Tuning the change in volume per atom of ZrNCl (R-3m) by varying the pressure

This section finds the pressure that gives ZrNCl (R-3m) a change in volume per atom of −4.833 %, within 0.300 %. All runs used optB88-vdW as implemented in CP2K. Only 1.5, 3, 4.5 and 6 GPa are available as settings for the runs.

At 4.5 GPa, the result is −6.433 %.

Too low. The next run, at 6 GPa, shows which way to go: it gives −7.835 %.

A straight line through the last two runs points to about 2.8 GPa. The run at 3 GPa, the nearest setting, gives −4.772 %.

The search stops here, since the result matches −4.833 % within the tolerance.